# Locating the share of K replaced by Rb at which K3TaO8 (I-42m) reaches a target lattice parameter a

At which share of K replaced by Rb does the lattice parameter a of K3TaO8 (I-42m) reach 7.05 Å, within 0.01 Å? This is answered with PBEsol calculations in Quantum ESPRESSO 7.5. Runs are available only at 0, 33.3, 66.7 and 100 %.

First run, at 66.7 %: 7.00 Å. Below target, direction not yet known. A second run at 100 % yields 7.05 Å. The target is 7.05 Å, and this result is within tolerance. The search ends after two runs.